Crystals of space group Pnma that contain selenium: screening by shear modulus

Which of 8 crystals of space group Pnma that contain selenium has a shear modulus of 11.1 GPa, within 0.7 GPa? To answer this, the shear modulus is computed for each candidate in turn, with PET-OMat-S+D3(BJ) in UPET 0.3.1.

For each candidate, the formation energy has been determined in earlier calculations:

| candidate | formation energy (eV/atom) |
|---|---|
| In2SeS | -0.543 |
| LaYSe3 | -1.987 |
| ScSbSe3 | -0.961 |
| MoTeSe | -0.470 |
| LaScSe3 | -1.924 |
| SbAsSe3 | -0.178 |
| HgSe | -0.130 |
| LaInSe3 | -1.265 |

Among crystals of space group Pnma that contain selenium, earlier calculations indicate that those with a higher formation energy generally have a lower shear modulus, and the selection was made on this basis.

MoTeSe is calculated first and gives 31.8 GPa.

To lower the result, a candidate with a higher formation energy is selected: HgSe (-0.130 eV/atom), giving 11.1 GPa.

As the result lies within the tolerance, the search ended with this crystal.